For Ta2W2Mo3 (C2/m), the mean nearest-neighbour distance should come to 2.7032 Å, within 0.0020 Å. Calculations with PBEsol in VASP determine the biaxial strain in the (001) plane needed. Calculations are available only at the following settings: -2.4, -1.6, -0.8 and 0 %.

The first run, at 0 %, gives 2.7317 Å. So far the result is too high. It is known that stretching a crystal usually moves its atoms apart. The search therefore continues with -1.6 % and obtains 2.7024 Å.

With 2.7024 Å at -1.6 %, the target of 2.7032 Å is met. The search took two runs. Interpolating between the runs puts the exact value of 2.7032 Å at about -1.556 %.